## Finding the biaxial strain in the (001) plane that gives ZrSnPb2O6 (Cm) its wanted band gap

Calculations with PBEsol in VASP tell us at which biaxial strain in the (001) plane the band gap of ZrSnPb2O6 (Cm) equals 2.501 eV within 0.004 eV. Only the settings -1.2, 0, +1.2 and +2.4 % are available for a run, and the search stays within them.

Starting at 0 %, we find 2.510 eV. Too high, and with only one run we cannot yet choose a direction. At +2.4 %, the second run yields 2.435 eV.

The target falls between the values at 0 % and +2.4 %. We therefore choose +1.2 %, between the two, and get 2.489 eV. The search ends without a setting that fits. The results for the neighbours 0 % and +1.2 % enclose the target of 2.501 eV, but each misses it by more than the tolerance. The best available choice is 0 %, which gives 2.510 eV, while a straight line between the two points reaches 2.501 eV at about +0.5 %.

The table below lists every run described above, in the order in which we make them.

```
strain (%)  band gap (eV)
0                   2.510
2.4                 2.435
1.2                 2.489
```